Target: an effective hole mass of 0.162 mₑ, within 0.040 mₑ, among 12 crystals that contain aluminium. Candidates are calculated sequentially with PBEsol in the unnamed code.

Earlier calculations give the following values of minimum direct gap for the candidates.

| candidate | structure | minimum direct gap (eV) |
|---|---|---|
| AlGaBN3 | P3m1 | 3.3 |
| Al3Ga2As5 | R3m | 1.0 |
| Y2Al2InN5 | R3m | 1.3 |
| AlIn2N3 | Immm | 1.1 |
| ZnAlAsS | R3m | 1.2 |
| Sc3AlGaN5 | Cm | 1.3 |
| Sc2AlIn2N5 | R-3m | 1.9 |
| Zn3AlInO6 | R3m | 1.3 |
| Al5InAs6 | Pmm2 | 1.2 |
| AlInC3N6 | R3c | 2.4 |
| Al6AsP5 | P3m1 | 2.1 |
| AlGa4As2P3 | R3m | 1.1 |

Earlier results for crystals that contain aluminium show that those with a larger minimum direct gap mostly have a larger effective hole mass, and this guides the choice of the next candidate.

The calculation for Y2Al2InN5, the first candidate, yields an effective hole mass of 0.626 mₑ. Since the value is too high, Al3Ga2As5 is tried next because of its smaller minimum direct gap of 1.0 eV. Its result is 0.155 mₑ. That matches the target within the tolerance, and the search stops.